My aim in this section is to find the biaxial strain in the (0001) plane at which Si3SnPbC3 (P3m1) attains a strain normal to the plane of -0.191 %, to within 0.020 %. The calculations were done with r2SCAN+rVV10, using VASP 6.6.1. The available data are limited to the settings -1.6, -0.8, +0.8 and +1.6 %.

The first run, at -1.6 %, gives 0.164 %.

It is known that a crystal that is stretched in a plane usually gets thinner across it. With the current value too high, this points me towards +0.8 %, where the result is -0.096 %.

On a linear estimate from the last two runs, the target lies at about +1.68 %. The next run was therefore at +1.6 %, which is as close as the settings allow, and it gives -0.199 %.

This lies within the tolerance of the target, so I end the search here, after three runs.

For reference, I collect every run from this section in the following table, in the order in which they were carried out.

| strain (%) | normal strain (%) |
|---|---|
| -1.6 | 0.164 |
| 0.8 | -0.096 |
| 1.6 | -0.199 |